# Target mean nearest-neighbour distance of BaHfInSi2 (Cmmm) via control of pressure

This search determines the pressure that brings the mean nearest-neighbour distance of BaHfInSi2 (Cmmm) to 2.7787 Å, within 0.0010 Å. Calculations use PBE and are performed in VASP 6.6.1. Runs are available only at the following settings: 0, 0.5, 1 and 1.5 GPa.

At 1.5 GPa, the calculated value is 2.7588 Å. The current result is too low. It is known that pressure usually brings the atoms closer together. Accordingly, 1 GPa is chosen next. Result: 2.7651 Å. From a linear estimate the target lies at about -0.08 GPa. At 0 GPa, the nearest available setting, the value is 2.7784 Å. At 0 GPa, with 2.7784 Å, the condition is fulfilled, and the search ends after three runs.